This search concerned the pressure needed for AlRu (CsCl type) to reach a volume per atom of 12.498 Å³, within 0.020 Å³. The volume per atom was calculated with LDA, using Quantum ESPRESSO 7.5. The calculations were restricted to the settings 0, 2.5, 5 and 7.5 GPa, and no other values were accessible.

The first value obtained, at 2.5 GPa, was 12.760 Å³.

The value so far was too high. Since pressure lowers the volume per atom, the next run used 7.5 GPa, which gave 12.510 Å³. This was within the tolerance, and the search ended there.